Problem: find the pressure for which the calculated density of NbAlO4 (P2_1/c) lies within 0.01 g/cm³ of 5.54 g/cm³. Method: PBEsol, in Quantum ESPRESSO. Only the following settings are available for runs: 0, 3, 6 and 9 GPa.

The run at 3 GPa comes first and gives 5.47 g/cm³.

Here pressure raises the density. With the value so far too low, that places the next run at 6 GPa, and the result there is 5.53 g/cm³.

Since this is within the tolerance, the search is finished after two runs.